# Screening crystals that contain phosphorus by formation energy

Which of 10 crystals that contain phosphorus has a formation energy of -2.281 eV/atom, within 0.070 eV/atom? The formation energy is calculated for one candidate at a time with PBE+U in VASP.

The following table gives the mean atomic mass, already known, for each candidate.

| candidate | mean atomic mass (u) |
|---|---|
| BaCoPO5 (C2) | 38 |
| VMn2P2O9 (I4cm) | 26 |
| EuAg8P4 (I4/m) | 88 |
| EuIrRuP2 (P3_221) | 101 |
| CrP3O9 (Cc) | 22 |
| CaCr2P2O10 (Fddd) | 24 |
| NiSnP2O8 (Pmc2_1) | 31 |
| MnAgP2O7 (P2_1) | 31 |
| Sr2Gd2Pd5P5 (Cmcm) | 84 |
| TlNiPO4 (C2/c) | 51 |

In earlier results on crystals that contain phosphorus, the formation energy was mostly higher for those with a higher mean atomic mass. This trend guides the choice.

VMn2P2O9 is calculated first and gives -2.556 eV/atom. The value is too low. Moving to a higher mean atomic mass, we take NiSnP2O8, whose mean atomic mass is 31 u, and obtain -2.311 eV/atom. This is the crystal the search was looking for. It took two runs.